The exercise asked which of 10 films that contain antimony had an electron affinity of 1.9 eV, within 0.1 eV. The electron affinity was calculated with PBE0@PBE in GPAW, one candidate at a time. We took the crystal structures as previously relaxed with LDA. The band gap of each candidate was already known from earlier calculations and is listed below.

\begin{tabular}{lrrr}
\hline
candidate & crystal structure & film & band gap (eV) \\
\hline
B3SbAsP(11-20) & P3m1 & 6.8 Å & 1.6 \\
Al3GaSbAs3(010) & Cm & 10.2 Å & 1.8 \\
IrSbS(110) & Pmn2\_1 & 12.1 Å & 1.4 \\
GaSb(110) & zinc blende & 12.8 Å & 1.6 \\
SrLiSb(010) & Pnma & 4.7 Å & 1.9 \\
In2SbAs(110) & – & 9 Å, As at the surface & 1.8 \\
Al3Sb2As(010) & Imm2 & 19.0 Å & 1.8 \\
In5Sb3P2(110) & – & 11 Å, P at the surface & 1.4 \\
InSb(110) & – & 11 Å, Sb at the surface & 1.7 \\
AlGaSbAs(11-20) & R3m & 8.3 Å & 2.0 \\
\hline
\end{tabular}

Earlier data on films that contain antimony showed a larger band gap mostly paired with a smaller electron affinity. The next candidate was chosen with this in mind.

Starting with IrSbS(110), we found an electron affinity of 4.3 eV. Being too high, the result led to the choice of SrLiSb(010), a crystal with a larger band gap of 1.9 eV, which yielded 2.0 eV. With the value inside the tolerance around the target of 1.9 eV, this crystal was the answer, found after two runs.